I looked for a crystal among 11 crystals of space group I-4m2 with a volume per atom of 25.372 Å³, within 0.500 Å³, calculating the volume per atom for one candidate at a time with SevenNet-l3i5 in SevenNet. I used the already known mean atomic masses of the candidates, collected in the following table.

```
candidate  mean atomic mass (u)
Al2Ga3As5                  63.8
ScAgSO                     50.2
BaCuRuAs2                  90.4
ZnCd2S3                    64.4
CoSbO4                     40.8
GeSb2S4                    63.5
B7SbN6                     20.1
BaSrCu4O4                  54.3
Ga3Sb2As                   87.9
SrScSi4                    40.8
Si2Ge3Pb                   80.2
```

For crystals of space group I-4m2, earlier calculations show that the volume per atom mostly rises with the mean atomic mass: a higher mean atomic mass usually comes with a larger volume per atom. This guided my choice.

1. For the first candidate, ScAgSO, the calculation gives 16.209 Å³.
2. To raise the result, I turned to Si2Ge3Pb, which has a higher mean atomic mass of 80.2 u. Its result is 25.306 Å³.

The search therefore ends here, with this crystal as the one sought.